To find which of 9 crystals of space group P-6m2 reaches a phonon-limited resistivity at 300 K of 26.88 μΩ cm within 0.60 μΩ cm, the candidates are calculated one after another with the unnamed plane-wave code at the PBEsol level.

For each of the candidates, the Drude plasma energy has already been calculated in earlier work, and these values are collected in the table below.

```
candidate   Drude plasma energy (eV)
ZrTiN2                         4.436
Sr2NiCuSb2                     3.193
Sr2NiCuP2                      3.452
TiNb2N3                        2.752
W2SiC                          4.216
Sr2NiCuAs2                     3.305
NiCu3                          6.393
CuRh3                          6.261
PtRh3                          7.409
```

For crystals of space group P-6m2, earlier results show that the Drude plasma energy and the phonon-limited resistivity at 300 K mostly move in opposite directions, with a higher Drude plasma energy usually coinciding with a lower phonon-limited resistivity at 300 K, and the search made use of this. Beginning with TiNb2N3, one obtains a phonon-limited resistivity at 300 K of 33.93 μΩ cm. Too high a result leads next to W2SiC, whose Drude plasma energy of 4.216 eV is higher, and the calculation gives 18.23 μΩ cm. Drawing a straight line through the two most recent results places the target at a Drude plasma energy of roughly 3.409 eV, which leads to Sr2NiCuP2 (3.452 eV) and a result of 20.06 μΩ cm. Because the last value is too low, Sr2NiCuSb2 is chosen next for its lower Drude plasma energy of 3.193 eV, yielding 25.08 μΩ cm. Taken together, the results obtained so far and the rule that guided the search place the desired crystal at a Drude plasma energy between 2.752 eV and 3.193 eV, yet none of the untried candidates falls within that window. The closest value came from Sr2NiCuSb2, at 25.08 μΩ cm.